A minimum direct gap of 1.9 eV, within 0.1 eV, is wanted from one of 10 crystals of two elements. Calculations with TASK in GPAW 26.7.0 test the candidates one after another. All crystal structures had been relaxed with HSE06+D3 before these calculations. The candidates and their known mean atomic mass are as follows.

```
candidate,structure,mean atomic mass (u)
InSe,R3m,97
WS2,R3m,83
Sb2Se3,Pnma,96
CS2,rutile,25
CO2,P4_2/mnm,15
GaSe,P-6m2,74
HgCl2,CdI2 type,90
InSe,P6_3/mmc,97
GaSe,R3m,74
Se2C,rutile,57
```

A guide for crystals of two elements: when the mean atomic mass is higher, the minimum direct gap is mostly smaller. Earlier results show this.

The first calculation, for HgCl2, gives a minimum direct gap of 3.6 eV. Since the value is too high, the next candidate has a higher mean atomic mass. That is InSe (R3m), with 97 u. Its result is 1.6 eV. A straight line through the last two results puts the target at a mean atomic mass of about 96 u. The closest remaining candidate is Sb2Se3, at 96 u. It gives 1.7 eV. The search stopped after three runs without a match. The guiding rule and the results place the wanted mean atomic mass between 90 u and 96 u. No untried crystal lies in this interval. The closest value, 1.7 eV, belonged to Sb2Se3.